We search for the biaxial strain in the (001) plane that gives Al3CoCu (I4mm) a volume per atom of 12.997 Å³ within 0.010 Å³. The volume per atom is calculated with PBEsol in VASP 6.6.1. Only the settings -2, -1, 0, +1 and +2 % are available for calculation.

A first calculation at -2 % gives 12.824 Å³. The search has so far given a value that is too low. We used the fact that stretching a crystal usually gives it more volume to choose the next setting. That setting is 0 %. The result is 12.916 Å³. From a straight line through the last two results, the target lies at about +1.8 %. The next run is at +2 % and gives 13.028 Å³. A linear estimate from the last two runs places the target near +1.4 %. The run at +1 %, the nearest available setting, gives 12.994 Å³. This result matches the target of 12.997 Å³ within the tolerance. The search ends here, after four runs.